The task in this entry is to find the pressure at which the minimum direct gap of SrCaTiSnO6 (Pmmm) comes to 3.194 eV, with a tolerance of 0.009 eV. I use PBEsol in GPAW 26.7.0. The available settings are limited to 0, 2.5, 5, 7.5 and 10 GPa. No other settings can be run.

At 2.5 GPa the result is 3.102 eV. The value is below the target. A single run does not tell me the direction, so I try 7.5 GPa next and get 3.194 eV. This meets the target of 3.194 eV within the tolerance, so no further run is needed.